# Pressure as a route to a target lattice parameter c in In4SbAsP2 (P-4m2)

At which pressure does the lattice parameter c of In4SbAsP2 (P-4m2) reach 12.0533 Å, within 0.0200 Å? Calculations with PBEsol in VASP 6.6.1 answer this. A run can be set up at 0, 2, 4, 6 and 8 GPa, but not at any other setting.

The first setting is 0 GPa, and it gives 12.1845 Å. So far the result is too high. It is known that pressure usually shortens the lattice parameters. This points to 4 GPa as the next setting, which gives 11.9104 Å. A linear estimate from the last two runs points to about 1.9 GPa. The closest setting on offer is 2 GPa. It gives 12.0484 Å. This is within the tolerance. The search is complete.

The table below lists every run described above, in the order in which it was made.

\begin{tabular}{lr}
\hline
pressure (GPa) & c (Å) \\
\hline
0 & 12.1845 \\
4 & 11.9104 \\
2 & 12.0484 \\
\hline
\end{tabular}